The biaxial strain in the (100) plane at which HfPtSe4 (P2/m) has a mean nearest-neighbour distance of 2.5714 Å (tolerance 0.0006 Å) is determined from a series of PBE+D3(BJ) calculations with VASP 6.6.1. Calculations are available only at -2, -1, 0, +1 and +2 %.

Starting at 0 %, the value obtained is 2.5741 Å.

The result is too high. The next setting, -1 %, was taken on the side indicated by the fact that stretching a crystal usually moves its atoms apart. It gave 2.5717 Å.

This meets the target within the tolerance. No further runs were made.